### Bi2Te3 (single layer): setting the band gap by strain along a shortest lattice vector under uniaxial stress

This brief seeks the strain along a shortest lattice vector under uniaxial stress that brings the band gap of Bi2Te3 (single layer) to 1.329 eV within 0.009 eV, using HSE06@PBE in GPAW 26.7.0. The geometries used were relaxed with PBEsol in advance. Runs can be performed only at 0, +1, +2 and +3 %.

A first run at +1 % yields 1.390 eV. Too high, but a single run cannot show which way to go. A second run at +2 % gives 1.327 eV. The result is close enough to the target, and no further runs are needed.